## Tuning the density of Pd2B (Pnnm) by share of Pd replaced by Ni

The question is which share of Pd replaced by Ni brings the density of Pd2B (Pnnm) to 8.109 g/cm³, within 0.100 g/cm³. Each run uses BEEF-vdW in VASP. Only the settings 0, 12.5, 62.5, 75 and 100 % are available for runs.

The search starts at 0 % and gets 9.433 g/cm³. The first run used the extreme setting and gave a value that is too high, so only settings on one side remain. The next is 12.5 %, which gives 9.186 g/cm³. On a straight line through the last two points, the target lies at about 67 %. A run at the nearest setting, 62.5 %, gives 8.352 g/cm³. A straight line through the last two runs reaches the target at about 77 %. The nearest available setting, 75 %, gives 8.051 g/cm³. This is within tolerance of the target, 8.109 g/cm³, and the search ends after four runs.